For MgCdPb2O4 (I4mm), the biaxial strain in the (001) plane is sought at which the effective hole mass comes to 1.06 mₑ, with a tolerance of 0.01 mₑ. Each run is an r2SCAN+rVV10 calculation in the unnamed code. Calculations are available only at -0.8, 0, +0.8 and +1.6 %.

The search starts at 0 %, where the result is 1.10 mₑ. This is too high, and a single run does not show which direction lowers it, so a second run is made at +1.6 %. It gives 1.02 mₑ.

A linear estimate from the last two runs places the target near +0.80 %. The closest setting that can be used is +0.8 %, and it yields 1.06 mₑ. The result is close enough to 1.06 mₑ to lie within the tolerance, so the search stops here.